At which share of Zn replaced by Hg does the lattice parameter c of ZnCd3S4 (Cm) reach 7.16 Å, within 0.01 Å? We answered this with calculations using r2SCAN in VASP 6.6.1. The available runs are restricted to 0, 33.3, 66.7 and 100 %, and intermediate settings were not computed.

The first run, at 0 %, gives 7.07 Å. With the first run at an extreme setting giving too low a value, there was only one way to go, and 33.3 % was run next, giving 7.11 Å.

A straight line through the last two runs reaches the target at about 75 %. The nearest available setting is 66.7 %, which gives 7.16 Å. The target, 7.16 Å, is thus reached within the tolerance after three runs, and the search ends.